# A search of crystals that contain tin for a specified bulk modulus

Among 11 crystals that contain tin, one is sought whose bulk modulus equals 209.4 GPa within 8.0 GPa. The candidates are calculated one after the other with MACE-MPA-0 in MACE. Earlier calculations give the following values of volume per atom for the candidates.

| candidate | volume per atom (Å³) |
|---|---|
| HfSi2SnO8 (Cmmm) | 10.170 |
| CsSnCl3 (cubic perovskite) | 35.618 |
| Ge5Sn3 (P-43m) | 27.377 |
| HfSi2SnO8 (P-1) | 10.105 |
| Cs4SnPb3Br12 (Im-3m) | 42.921 |
| Si2GeSn3O12 (P2) | 14.971 |
| CaMoSnO6 (P312) | 13.917 |
| Ge3Sn4Pb3 (Imm2) | 33.592 |
| CaCdPtSn (Amm2) | 22.810 |
| Cs4TiSnI12 (R-3m) | 47.527 |
| HfSiGeSnO8 (Cmmm) | 10.654 |

Among crystals that contain tin, the bulk modulus has in earlier results mostly fallen as the volume per atom rises, and the search is guided accordingly. The first candidate is Cs4TiSnI12, whose bulk modulus comes out as 7.4 GPa. To raise the result, the search moves to a smaller volume per atom: Si2GeSn3O12, with 14.971 Å³, gives 31.9 GPa. As the value falls short of the target, the next candidate should have a smaller volume per atom. This is HfSi2SnO8 (Cmmm), at 10.170 Å³, which gives 232.6 GPa. The last two results suggest, by a linear estimate, a volume per atom of about 10.725 Å³. HfSiGeSnO8 is closest among those left, at 10.654 Å³. It yields 209.5 GPa. This crystal is therefore the one sought, and the search ends.